The question is at which biaxial strain in the (0001) plane the density of Zn2SeS (P3m1) comes to 5.03 g/cm³ to within 0.01 g/cm³. It is answered by calculations with LDA in VASP. The available settings are limited to -1.5, -0.75, 0, +0.75 and +1.5 %, and each run uses one of these.

Starting at 0 %, the calculation yields 4.98 g/cm³.

At this stage the result is too low, and stretching a crystal usually lowers its density. Setting -0.75 % is therefore run next. It gives 5.03 g/cm³.

The result agrees with the target of 5.03 g/cm³ to within the tolerance, so the search is complete after two runs.